Here we have 13 crystals of space group Pmm2, and we want the one whose minimum direct gap is 2.18 eV, within 0.08 eV. We'll compute minimum direct gap candidate by candidate with vdW-DF-cx in SIESTA.

Here is the volume per atom of each candidate, from earlier calculations:

```
candidate  volume per atom (Å³)
CaTiCl2O2                 18.52
TaPb2BiO6                 16.87
BaSrTi2O6                 12.35
TiZnCl2O2                 16.82
AlInSbAs                  29.09
Ca3SbAs                   35.46
TiCdCl2O2                 18.25
CuAuICl                   26.86
ZrSnPb2O6                 14.37
TiHgCl2O2                 18.51
TiSnPb2O6                 13.44
CuAuIBr                   28.71
ZrTiPb2O6                 13.61
```

Here's a helpful pattern: among crystals of space group Pmm2, the volume per atom and the minimum direct gap tend to move in opposite directions. A larger volume per atom mostly means a smaller minimum direct gap.

We begin with CuAuIBr and get a minimum direct gap of 0.18 eV. Since the result is below the target, we pick BaSrTi2O6 with its smaller volume per atom of 12.35 Å³. That gives 2.13 eV. This crystal fits, and the search ends after two runs.